We seek a crystal with a volume per atom of 9.62 Å³, within 0.50 Å³, among 12 crystals of space group P-6m2. Each candidate is calculated in turn with PBE, using the unnamed plane-wave code.

The table below lists the candidates together with their mean atomic mass, which is already known.

```
candidate,mean atomic mass (u)
Ta4O,148
ScAlTlAs3,84
Sc3B2Sb,46
Mn2RuN3,42
Ti2TeS,64
Al2C3,18
Ti4NO3,32
MgCd2SeS2,65
AlNi3,51
SiC5,15
AlH2,10
Lu2ScN3,73
```

Among crystals of space group P-6m2, the mean atomic mass and the volume per atom mostly rise together, according to earlier results. The search uses this relation.

For the first candidate, AlNi3, the volume per atom is 11.64 Å³. The result is above the target. Moving to a lower mean atomic mass leads to Ti4NO3, whose mean atomic mass is 32 u. The calculation gives 9.80 Å³. This crystal is therefore the one sought, and the search ends.